A crystal with the wanted ionisation energy among films with (110) faces

Which of 11 films with (110) faces has an ionisation energy of 6.0 eV, within 0.1 eV? We calculate the ionisation energy for one candidate at a time, with HSEsol in VASP 6.6.1. Relaxation of the structures was done earlier, with PBE.

Known band gap of the candidates, from earlier calculations:

```
candidate,crystal structure,film,band gap (eV)
CdPdO2(110),Pmna,3.5 Å,1.9
Ge6Sb2N4O3(110),–,"9 Å, Sb at the surface",0.9
Zr2Sn3O10(110),–,"7 Å, Zr at the surface",3.3
GaCuS2(110),I-42d,7.6 Å,2.5
CsI(110),–,"11 Å, Cs at the surface",4.4
BSb(110),zinc blende,3.7 Å,1.5
GaCuSe2(110),I-42d,10.1 Å,1.9
InSb(110),zinc blende,4.7 Å,1.6
SnS(110),Pnma,9.5 Å,1.4
HgTe(110),zinc blende,4.7 Å,1.9
LiGaTe2(110),I-42d,9.1 Å,2.6
```

For films with (110) faces, earlier results link a larger band gap mostly to a higher ionisation energy. The next candidate is chosen accordingly. We start with InSb(110). Its ionisation energy comes out as 5.3 eV. The result is below the target, so the next candidate has a larger band gap. LiGaTe2(110), at 2.6 eV, gives 6.2 eV. Linear estimate from the last two results: band gap about 2.4 eV. Nearest remaining: GaCuS2(110), with 2.5 eV, giving 6.2 eV. The result is above the target, so the next candidate has a smaller band gap. GaCuSe2(110), at 1.9 eV, gives 6.0 eV. That matches the target of 6.0 eV, so this crystal is the one sought. The search ends after four runs.